At what thickness of a film with (001) faces is the surface energy of PdP2 (C2/c) equal to 1.661 J/m², within 0.006 J/m²? PBEsol calculations in Quantum ESPRESSO give the answer. The available settings are 5, 7.5, 9.9 and 12.4 Å, and no others can be run.

At 7.5 Å the result is 1.649 J/m². The result is too low, and a single run cannot tell which way to move. At 5 Å it is 1.541 J/m². Wrong direction. The next run is on the other side, at 9.9 Å, with 1.664 J/m². This is within the tolerance of the target, so the search ends.

All runs described above are collected here in the order of execution.

| thickness (Å) | surface energy (J/m²) |
|---|---|
| 7.5 | 1.649 |
| 5 | 1.541 |
| 9.9 | 1.664 |